The question addressed here was at which biaxial strain in the (0001) plane the volume per atom of WMoS4 (P-3m1) would equal 17.36 Å³ to within 0.04 Å³. It was answered with PBE+D3(BJ) calculations in VASP. The grid of settings comprised -3, -2, -1 and 0 % only.

The first run, at -1 %, gave 17.05 Å³. The value obtained so far was too low. Since stretching a crystal usually gives it more volume, the next run used 0 %, which gave 17.34 Å³. The value was within the tolerance, and the search was complete after two runs.